To identify the biaxial strain in the (0001) plane giving a density of 4.43 g/cm³ (tolerance 0.01 g/cm³) for SiGe3 (P3m1), we performed PBEsol calculations in GPAW 26.7.0 at several settings. Runs are available at -1.2, 0, +1.2 and +2.4 % and at no other settings.

The initial setting of 0 % results in 4.61 g/cm³. Given that stretching a crystal usually lowers its density, and that the value found so far is too high, the search continues at +2.4 %. The result there is 4.43 g/cm³. With the target of 4.43 g/cm³ now matched within the tolerance, the search ends after two runs.